At which thickness of a film with (100) faces does the minimum direct gap of GaInAs2 (Pmn2_1) reach 1.6 eV, within 0.1 eV? Calculations with r2SCAN in VASP 6.6.1 answer this. Only 4.1, 8.3, 12.4 and 16.5 Å are possible as settings for the runs.

At 4.1 Å, the first value is 2.1 eV.
An end setting was tried first, and the value it gave lies above the target. The remaining candidates are therefore all on one side. 8.3 Å is next and yields 1.6 eV.
This result is close enough to the target, so no further run is needed.